Our target is a strain normal to the plane of -0.43 % for Si4SnC5 (R3m), within 0.08 %. We vary the biaxial strain in the (10-10) plane and calculate each setting with GFN1-xTB in tblite 0.8.0. Runs are available at -1.5, -0.75, +0.75 and +1.5 % and at no other setting, so the answer must be one of these.

A first calculation at -0.75 % gives 0.41 %. So far the result is too high. We know that a crystal that is stretched in a plane usually gets thinner across it. This points us to +0.75 %, and the run there gives -0.39 %. The result matches -0.43 % within the tolerance, which ends the search.